### Pressure needed for a chosen Poisson's ratio in NaH (rock salt)

For NaH (rock salt), we look for the pressure that brings the Poisson's ratio to 0.277, to within 0.005, using PBE calculations in Quantum ESPRESSO 7.5. Runs can be done only at 0, 3, 6 and 12 GPa, and at no other settings.

The search opens with a run at 6 GPa. The result is 0.237.

That is below the target, and a single run does not show which way to move, so a second run is made at 3 GPa. It gives 0.211.

A straight line through the last two runs reaches the target at about 10.6 GPa. The nearest available setting is 12 GPa, which gives 0.274.

That is within tolerance of the target, so the search stops here after three runs.

All of the runs above appear in the following table, in order of execution.

```
pressure (GPa)  Poisson's ratio
6                         0.237
3                         0.211
12                        0.274
```